The task is to determine the strain along [0001] under uniaxial stress at which the transverse strain of Ga5SbAs4 (R3m) reaches 0.26 %, within 0.04 %. This is addressed by calculations with PET-OMat-S in UPET 0.3.1. Calculations are available only at the following settings: -2.4, -1.2, +1.2 and +2.4 %.

The first run, at −2.4 %, gives 0.49 %.

At this stage the result is too high. It is known that a crystal that is stretched in one direction usually shrinks across it. The search therefore moves to −1.2 %, where the value is 0.24 %.

This is within the tolerance of the target, and the search ends.

If interpolated between the runs, exactly 0.26 % would correspond to approximately −1.30 %.